### TaS2 (single layer): the biaxial strain in its plane required for a given film height

The biaxial strain in its plane at which the film height of TaS2 (single layer) reaches 3.105 Å, within 0.008 Å, was determined by calculations with CHGNet 0.3.0 in the chgnet package. Only 0, +1, +2 and +4 % are available as settings for these runs.

A value of 3.128 Å was obtained from the first run, at 0 %.

Since the first run already used an extreme setting and its value came out too high, the search could only continue in one direction. The next run was made at +1 %, which gave 3.089 Å. Neither 0 % nor +1 % gives a result within the tolerance, although the target of 3.105 Å lies between their results and no available setting lies between them. The closest value, 3.089 Å, was obtained with +1 %. The target would be reached at about +0.6 % on a straight line between the two.